Which of 8 crystals that contain vanadium has an elastic constant C44 of 187.2 GPa within 2.0 GPa? To answer this, the elastic constant C44 was calculated candidate by candidate using PBE in CP2K.

Earlier calculations give the following values of the formation energy for the candidates.

```
candidate     structure  formation energy (eV/atom)
VMn           CsCl type                       -0.28
Nb3V3As2            R32                       -0.35
VGaC2               R3m                        0.36
VNiSi      half-Heusler                       -0.33
TaV3C4            Pm-3m                       -0.53
TaV2        cubic Laves                       -0.11
V2W         cubic Laves                       -0.04
VRu           CsCl type                       -0.23
```

Within crystals that contain vanadium, earlier results link a higher formation energy to a lower elastic constant C44 in most cases. The candidates were chosen on this basis.

Starting with VNiSi, the elastic constant C44 comes out as 87.1 GPa. The value lies below the target. TaV3C4, whose formation energy is lower at -0.53 eV/atom, was calculated next and gives 186.1 GPa. The result matches the target of 187.2 GPa within the tolerance, so this is the crystal sought.